### Matching a wanted effective hole mass within crystals that contain cadmium

Using PBEsol in VASP, we calculate the effective hole mass of 10 crystals that contain cadmium one after the other until one of them comes within 0.05 mₑ of 2.07 mₑ.

From earlier calculations, the band gap of each candidate is already known. The values are listed below.

\begin{tabular}{lr}
\hline
candidate & band gap (eV) \\
\hline
CdS (zinc blende) & 1.0 \\
Cd5Se2S3 (Cm) & 0.7 \\
Zn6Cd2Se3S5 (P3m1) & 0.8 \\
ZnCdC2O6 (R32) & 3.1 \\
MgCd4HgSe6 (Cm) & 0.5 \\
CsKCdSe2 (P-4m2) & 0.8 \\
Mg2ZnCdHg2Te6 (Pmn2\_1) & 0.6 \\
CdSnO2 (P2\_1/m) & 0.4 \\
Mg4ZnCdO6 (P1) & 1.9 \\
Cd2WGeO6 (R3) & 1.5 \\
\hline
\end{tabular}

For crystals that contain cadmium, earlier calculations show that the effective hole mass is mostly larger where the band gap is larger. We made use of this trend when choosing candidates.

Our first candidate, Mg4ZnCdO6, gives an effective hole mass of 1.13 mₑ. The result is below the target. We therefore pick ZnCdC2O6, whose band gap is larger at 3.1 eV, and obtain 2.06 mₑ. This crystal is the one the search was after. Finding it took two runs in total.